One by one, 15 crystals that contain silicon are calculated with MACE-MPA-0 in MACE, with the goal of finding a density of 4.72 g/cm³ within 0.30 g/cm³.

The table below lists the mean atomic mass of each candidate, which is already known.

| candidate | structure | mean atomic mass (u) |
|---|---|---|
| HfWSi4 | F222 | 79.1 |
| CeIrSi3 | I4mm | 83.3 |
| CoNi2Si6 | I4/mmm | 38.3 |
| Pt5Ru2Si2Ge2 | P3m1 | 125.4 |
| ZrSiGe2O8 | Cmmm | 32.7 |
| Si3Sn3Pb4 | Cm | 126.9 |
| BaSi2 | P4_132 | 64.5 |
| Pt3IrSi4 | Pm | 111.2 |
| Fe4Si3Sn | R3 | 53.3 |
| Ti3SiO8 | C2/m | 25.0 |
| NaInSi2O6 | C2/c | 29.0 |
| CaLi2SiO4 | I-42m | 18.3 |
| TaSi5C6 | P3m1 | 32.8 |
| Ti3WSi4 | Pmmm | 55.0 |
| ZrNiSi2 | Pmc2_1 | 51.5 |

Among crystals that contain silicon, a higher mean atomic mass has mostly gone together with a higher density in earlier results, and the search makes use of this.

For CeIrSi3, the first candidate, the calculated density is 7.84 g/cm³. Being above the target, this result leads us to ZrNiSi2, which has a lower mean atomic mass of 51.5 u. The calculation returns 5.72 g/cm³. A linear estimate from the last two results suggests a mean atomic mass near 36.5 u. The closest remaining candidate is CoNi2Si6, with 38.3 u, which yields 4.80 g/cm³. The search thus ends with this crystal, which matches the target of 4.72 g/cm³ within the tolerance. In total it took three runs.